The aim here is to find the pressure at which CdZnS2 (P-4m2) attains a lattice parameter c of 5.4889 Å, to within 0.0030 Å. The answer comes from calculations with Stillinger-Weber, run in LAMMPS. Calculations are available only at the following settings: 0, 0.5, 1 and 2 GPa.

Starting at 1 GPa gives a value of 5.5100 Å. It is well established that pressure usually shortens the lattice parameters. As the current result was too high, the setting 2 GPa was the sensible next choice, and it returned 5.4868 Å. That is close enough to the target of 5.4889 Å, so the search stops after two runs.